The question: which of 9 crystals of space group P-6m2 has an effective hole mass of 1.089 mₑ, within 0.080 mₑ? We calculate the effective hole mass with PBEsol in GPAW, one candidate at a time. The table lists the minimum direct gap of each candidate, as known from earlier calculations.

```
candidate  minimum direct gap (eV)
CuAgBi2O4                     1.27
KZnAs                         0.42
La2ScAlO6                     3.33
Na3LiS4                       1.05
KSr2AsI2                      0.98
KZnP                          0.94
KZnSb                         0.65
AuBiS2                        1.50
Y2CuAgO4                      2.48
```

Among crystals of space group P-6m2, a larger minimum direct gap mostly goes with a larger effective hole mass, according to earlier results. That helps us pick the next candidate.

1. First up is KZnAs, with an effective hole mass of 0.156 mₑ.
2. Too low, so we move to a larger minimum direct gap and try KSr2AsI2 (0.98 eV), which gives 1.066 mₑ.

This is the crystal we were looking for, found after two runs.